# A scan over the biaxial strain in the (001) plane to reach a wanted density for GeO2 (rutile)

This search asks which biaxial strain in the (001) plane gives GeO2 (rutile) a density of 6.15 g/cm³, within 0.02 g/cm³. The calculations are done with CHGNet 0.3.0 in the chgnet package. Runs can be done at -3.6, -2.4, -1.2 and 0 %, but not at any setting in between or beyond.

The first run, at 0 %, gives 5.95 g/cm³. The current result is too low. Given that stretching a crystal usually lowers its density, the setting -1.2 % is the sensible next step, and it yields 6.04 g/cm³.

From a straight line through the two latest results, the target should be reached at about -2.7 %. Running at -2.4 %, the nearest option, gives 6.12 g/cm³. That moved in the right direction without getting there, so we go on to -3.6 % and get 6.20 g/cm³. No setting hits the target. The target of 6.15 g/cm³ lies between the results for -3.6 % and -2.4 %, which are neighbouring settings, but neither is close enough. The nearest is -2.4 % with 6.12 g/cm³. A straight line between the two results reaches the target at about -2.9 %.